# Adjusting biaxial strain in the (001) plane to reach a chosen density in TiN (rock salt)

This search looks for the biaxial strain in the (001) plane at which TiN (rock salt) reaches a density of 5.506 g/cm³, within 0.007 g/cm³. I ran the calculations with GFN1-xTB in tblite. I can only run calculations at the following settings: -0.75, 0, +0.75 and +1.5 %.

The first run, at 0 %, gave 5.592 g/cm³. So far the result is too high. It is known that stretching a crystal usually lowers its density. On that basis I continued with +1.5 %, which gave 5.501 g/cm³. The result lies within the tolerance of the target, so no further runs are needed. I estimate by interpolation that exactly 5.506 g/cm³ is reached at about +1.418 %.